Goal: the biaxial strain in the (0001) plane that brings the volume per atom of Co2Ir (P-3m1) to 12.17 Å³, within 0.02 Å³. Each run is a calculation with PBEsol in VASP 6.6.1. For reference, the settings that can be run are -0.8, 0, +0.8 and +1.6 %. Values in between cannot be computed directly.

I start at 0 %, which gives 11.92 Å³. So far the result is too low. It is known that stretching a crystal usually gives it more volume. That points to +1.6 % as the next setting, and it gives 12.17 Å³. The result is within the tolerance, so no further runs are needed. The search took two runs in total.